Tuning the mean nearest-neighbour distance of YTiO3 (P3m1) by pressure

Target: mean nearest-neighbour distance of 2.127 Å for YTiO3 (P3m1), within 0.002 Å. Setting to vary: pressure. Calculations with PET-OMat-S in UPET. We can compute at 0, 5, 10 and 20 GPa and at no other settings.

First run at 20 GPa: 2.078 Å. Value too low at this point. Pressure usually brings the atoms closer together, so we try 5 GPa next. The run gives 2.117 Å.

By a straight line through the last two points, the target lies at about 1.2 GPa. The run at 0 GPa, the closest setting available, gives 2.126 Å. Close enough to 2.127 Å. Search done after three runs.